This search finds the pressure that gives Y2HfTiO7 (Cm) a density of 6.163 g/cm³, within 0.020 g/cm³. Each run is a MACE-MPA-0 calculation in MACE 0.3.16. The accessible settings are limited to 0, 2.5, 5 and 10 GPa.

Run one, at 0 GPa: 5.976 g/cm³.

The current value is too low, and pressure raises the density. This points to 2.5 GPa as the next setting. It gives 6.162 g/cm³. That result meets the target of 6.163 g/cm³ within the tolerance. The search stops after two runs.